Goal: a density of states near the Fermi level of 0.362 states/eV per atom for Au (bcc), within 0.005 states/eV per atom, by tuning the thickness of a film with (111) faces. Calculations: PBE in GPAW. I used structures relaxed beforehand with PBEsol. My runs have to be done at one of 3.7, 8.4, 13.1 and 17.8 Å.

Starting at 8.4 Å, I get 0.330 states/eV per atom.

The value is below the target. To find out which way to move, I ran 3.7 Å, which gives 0.363 states/eV per atom.

That matches 0.362 states/eV per atom within tolerance. Done.